In this exercise, we search 11 crystals of space group Fddd for one with a volume per atom of 25.22 Å³, to within 0.50 Å³. Each candidate is calculated separately with PET-OMAD-S in UPET.

The following table gives the known mean atomic mass for each candidate.

| candidate | mean atomic mass (u) |
|---|---|
| Ga2Ru | 80.17 |
| CsC8 | 25.44 |
| Na2SO4 | 20.29 |
| ZrAl2 | 48.40 |
| LiAuTe | 110.50 |
| RbC8 | 20.17 |
| ZrGe2 | 78.83 |
| RuB2 | 40.90 |
| ZrSi2 | 49.13 |
| Cs2Pd3Se4 | 100.11 |
| BaC8 | 25.94 |

Among crystals of space group Fddd, earlier results show the volume per atom mostly rising with the mean atomic mass: a higher mean atomic mass usually means a larger volume per atom. This guides the search.

For RbC8, our first candidate, the calculation gives 13.20 Å³. That is too low, so the next candidate should have a higher mean atomic mass: Ga2Ru, with 80.17 u. It gives 13.85 Å³. The value is too low, so we choose LiAuTe, which has a higher mean atomic mass of 110.50 u. The calculation gives 25.44 Å³. We are within the tolerance now, so the search stops here with this crystal after three runs.